The aim is to find the pressure at which Ti2AlC (P6_3/mmc) has a minimum optical phonon frequency of 97.30 cm⁻¹, within 0.70 cm⁻¹. The minimum optical phonon frequency is calculated with PBE in the unnamed plane-wave code. Only the settings 0, 3, 6, 9 and 12 GPa are accessible to the calculations.

Starting point: 0 GPa, with a result of 95.52 cm⁻¹.

The first run used the outermost setting and gave a value that is too low. Only settings on one side remain, so the next run uses 6 GPa. It gives 101.85 cm⁻¹.

By a linear estimate through the last two points, the target lies at about 1.7 GPa. The next run uses 3 GPa and yields 98.83 cm⁻¹.

Final state of the search: no setting within the tolerance. The results for the neighbouring settings 0 GPa and 3 GPa enclose 97.30 cm⁻¹. Of the two, 3 GPa comes closest, at 98.83 cm⁻¹. The straight-line estimate for reaching the target is about 1.6 GPa.